## A target surface energy among films that contain aluminium

Which of 11 films that contain aluminium has a surface energy of 1.82 J/m², within 0.04 J/m²? We calculated the surface energy one candidate at a time with MEAM in LAMMPS. The table below lists the mean nearest-neighbour distance of each candidate, as known from earlier calculations.

```
candidate     crystal structure    film  mean nearest-neighbour distance (Å)
Al3Fe4(101)              I4/mmm   8.7 Å                               2.4879
MgAl7(11-20)               R-3m   7.2 Å                               2.7738
TiAl(11-20)             WC type   7.1 Å                               2.7444
Al4Ni3(001)                C2/m  18.6 Å                               2.5043
AlFe(110)             CsCl type   8.2 Å                               2.4784
Al4Co3(001)                C2/m  13.5 Å                               2.3675
MgAl5(010)                 C2/m   5.8 Å                               2.8194
TiAl2Ni(100)             I4/mmm   6.5 Å                               2.6276
AlN(110)            zinc blende   6.2 Å                               1.8693
Al4Ni(110)                 I4/m   8.6 Å                               2.4868
Al3Co(111)           Cu3Au type  10.9 Å                               2.6089
```

Earlier results for films that contain aluminium show that those with a larger mean nearest-neighbour distance mostly have a lower surface energy, which guides the choice among these candidates. A first calculation for TiAl(11-20) yields a surface energy of 1.77 J/m². As this falls short of the target, we moved to TiAl2Ni(100), a crystal with a smaller mean nearest-neighbour distance (2.6276 Å), which gives 1.30 J/m². The outcome for TiAl2Ni(100) runs against the rule of thumb, showing that the mean nearest-neighbour distance does not account for everything. The search continued. Since the result is too low, we chose Al4Co3(001), whose mean nearest-neighbour distance is smaller at 2.3675 Å, and obtained 1.50 J/m². The last two results, taken on a straight line, call for a mean nearest-neighbour distance near 1.9513 Å, and the best match remaining, AlN(110) with 1.8693 Å, gives 1.80 J/m². The result falls within the tolerance, so this is the crystal the search was looking for.